### The volume per atom of crystals of three elements and the choice of a suitable crystal

Using PET-MAD-S 1.6 in UPET, the volume per atom is calculated for one candidate after another, in order to find which of 9 crystals of three elements reaches 10.822 Å³ within 0.600 Å³.

Already known for all candidates is the mean atomic mass, listed in the table below.

```
candidate  structure  mean atomic mass (u)
In3AsP2         C222                  80.2
Li5NCl2         R-3m                  15.0
SnPbSe2          R3m                 121.0
Ti5SnN6         C2/m                  36.8
ZrTi3O8         C2/m                  30.2
Sr2PH         P4/mmm                  51.8
Cd3SeS2         C2/m                  80.1
Sr2AuP       Heusler                 100.8
Al5Sb3P2         R3m                  56.2
```

The choice is guided by earlier results for crystals of three elements: where the mean atomic mass is higher, the volume per atom is mostly larger as well.

The first candidate is SnPbSe2, whose volume per atom comes out as 29.945 Å³.

To lower the result, the search moves to a lower mean atomic mass: ZrTi3O8, with 30.2 u, gives 10.996 Å³.

This crystal therefore satisfies the condition, and the search ends after two runs.